Tuning the biaxial strain in the (010) plane to reach a chosen volume per atom in Zr3HfO8 (Amm2)

Here is the question. At which biaxial strain in the (010) plane does the volume per atom of Zr3HfO8 (Amm2) reach 11.464 Å³, within 0.030 Å³? We answer it with PET-OMat-S calculations in UPET 0.3.1. Nothing between the listed points is computed. The available settings are -1.5, 0, +1.5 and +3 %.

At +1.5 %, the first run gives 11.693 Å³. Right now we are too high. From physics, stretching a crystal usually gives it more volume. So the next run should use 0 %. That run gives 11.478 Å³. That result falls inside the tolerance. The search ends here, with two runs in total.